For AlGa2InP4 (Cm), we look for the biaxial strain in the (010) plane at which the in-plane stress comes to -1.6 GPa, allowing a deviation of 0.3 GPa. Each run uses PET-MAD-S 1.6 in UPET 0.3.1. Calculations are available only at the following settings: -2, -1, +1 and +2 %.

A first calculation at +2 % returns 3.0 GPa. So far the result is too high. We know that more stretching needs more tensile stress. Following that, the next run uses -1 % and yields -1.6 GPa. We have reached the target of -1.6 GPa within the tolerance, so we stop.